Which of the crystals that contain aluminium has the required formation energy

Problem: find one of 13 crystals that contain aluminium with a formation energy of −0.98 eV/atom, allowing 0.10 eV/atom. Calculations use r2SCAN+D4 in the unnamed plane-wave code, one candidate at a time.

From earlier calculations, the candidates have the following mean nearest-neighbour distance:

```
candidate,structure,mean nearest-neighbour distance (Å)
Al4Se3S,P3m1,2.4114
AlCl3,C2/m,2.3225
AlGaIn2P4,Cm,2.4043
Sr3Al2O6,I4/mmm,2.0310
Al3Tl3TeSe5,Cm,2.4997
AlGa2Cd3Bi3Te3,Cc,2.7275
Al4TeSe2S,P3m1,2.4689
Al2Ga3SbAs4,R3m,2.4621
Al2GaTl3TeSe5,Cm,2.5052
LaAlO3,R-3c,2.0225
Al2GaSbAs2,P3m1,2.4815
AlGaBi2,I-42d,2.7407
AlAuS2,P6_3/mmc,2.3209
```

In earlier results for crystals that contain aluminium, crystals with a larger mean nearest-neighbour distance mostly have a higher formation energy. This rule, which applies to crystals that contain aluminium, directs the search. The first candidate is AlGaBi2. Its formation energy comes out as 0.01 eV/atom. The value exceeds the target, so the choice moves to a smaller mean nearest-neighbour distance. Al2GaTl3TeSe5 (2.5052 Å) gives −0.53 eV/atom. Linear estimate from the last two points: a mean nearest-neighbour distance of about 2.3089 Å. The closest remaining candidate is AlAuS2, at 2.3209 Å, which gives −0.92 eV/atom. The condition is satisfied, and the search is complete after three runs.